The aim is to find, among 8 crystals of two elements, one with a density of states near the Fermi level of 0.369 states/eV per atom, within 0.010 states/eV per atom. Candidates are calculated one by one with r2SCAN+D3(BJ)-ATM in the unnamed code.

Known values of mean atomic mass for the candidates:

\begin{tabular}{lr}
\hline
candidate & mean atomic mass (u) \\
\hline
AuPd (R-3m) & 152 \\
TiSe2 (I4\_1/amd) & 69 \\
AgPd (R-3m) & 107 \\
CuPd (R-3m) & 85 \\
MoP (WC type) & 63 \\
TiSi (Pnma) & 38 \\
PdPt (R-3m) & 151 \\
TiS2 (I4\_1/amd) & 37 \\
\hline
\end{tabular}

In earlier results for crystals of two elements, the density of states near the Fermi level is mostly higher when the mean atomic mass is higher. This is used to choose the next candidate. The search starts with AuPd, which gives 0.600 states/eV per atom. The value is above the target, so PdPt comes next. Its mean atomic mass, 151 u, is lower, and its result is 1.787 states/eV per atom. Contrary to the rule of thumb, PdPt is further from the target than the previous candidate. The mean atomic mass is not the only factor. To bring the value down, TiS2 is taken next, with a lower mean atomic mass of 37 u. It gives 0.118 states/eV per atom. A linear estimate from the last two results gives a mean atomic mass of about 54 u. The closest remaining candidate is MoP (63 u), which yields 0.368 states/eV per atom. This crystal meets the criterion, so no further candidates are checked.